Using UPET with PET-MAD-S 1.6, we look for the shear strain between [110] and [001] at which the mean nearest-neighbour distance of Ag (fcc) comes to 2.8658 Å, to within 0.0020 Å. At settings other than 0, +1.5, +3 and +4.5 %, no runs can be done.

The search begins at 0 %, with a result of 2.9124 Å. Too high: that was the outcome of the first run, made at the end of the available range. With the search now confined to one side, +1.5 % is tried next and gives 2.8967 Å.

From the last two results, a straight line suggests roughly +4.5 %. The nearest choice is +4.5 %, which gives 2.8660 Å. The target of 2.8658 Å is met within the tolerance, and the search is complete after three runs.

Each run named in the text is listed here, earliest first.

| strain (%) | mean nearest-neighbour distance (Å) |
|---|---|
| 0 | 2.9124 |
| 1.5 | 2.8967 |
| 4.5 | 2.8660 |